Search over pressure for a set volume per atom in BaZrAl2O6 (P4/mmm)

This entry looks for the pressure at which BaZrAl2O6 (P4/mmm) has a volume per atom of 10.472 Å³, within 0.040 Å³. The runs use r2SCAN in VASP. Only 0, 5, 10 and 20 GPa can be used as settings.

The search starts at 5 GPa. The result there is 10.225 Å³. So far the result is too low. Since pressure lowers the volume per atom, the search moves to 0 GPa. The value there is 10.462 Å³. The search ends here, after two runs. The result is within the tolerance.